# Screening crystals that contain iridium for a crystal with a given density

This section identifies a crystal among 12 crystals that contain iridium whose density equals 14.5 g/cm³ within 0.4 g/cm³. Each candidate is calculated in turn with r2SCAN in GPAW 26.7.0.

For every candidate, the mean atomic mass is already known and appears in the table below.

```
candidate   structure  mean atomic mass (u)
Ir3Ge7          Im-3m                108.51
BaIr2P2        I4/mmm                116.74
ZrIr2MoSi2     Pmn2_1                104.63
IrWO5            Amm2                 65.15
HfNbIr6         Fm-3m                178.09
IrSi             Pnma                110.15
NiIr2            Immm                147.71
AlCu2Ir           R3m                 86.57
LiIr2Sn       Heusler                127.52
IrRuW2O8         Cmm2                 65.75
Li2CdIr         F-43m                 79.63
IrPb             R-3m                199.71
```

Among crystals that contain iridium, earlier results indicate that the mean atomic mass and the density mostly rise together, with a higher mean atomic mass pointing to a higher density. This guides the search.

1. Our first calculation, for IrWO5, gives 8.4 g/cm³.
2. The value falls short of the target. We therefore choose LiIr2Sn, whose mean atomic mass is higher at 127.52 u, and obtain 14.4 g/cm³.

The crystal thus meets the target of 14.5 g/cm³, and no further candidate is needed.